### Reaching a target formation energy in Mo4Se3S5 (Pm) by adjusting the share of Mo replaced by Re

We want to find the share of Mo replaced by Re at which Mo4Se3S5 (Pm) has a formation energy of -0.87 eV/atom, give or take 0.03 eV/atom. To find it, we run PBE+D3(BJ) calculations in GPAW. The available settings are limited to 0, 25, 50, 75 and 100 %.

Starting at 50 %, the result is -0.60 eV/atom.

Too high so far. To see which way the value moves, we make a second run at 25 %, which gives -0.74 eV/atom.

Drawing a straight line through the last two results, we expect the target near 2 %. We take the closest available setting, 0 %, and get -0.89 eV/atom.

The result is close enough to the target, so we are done after three runs.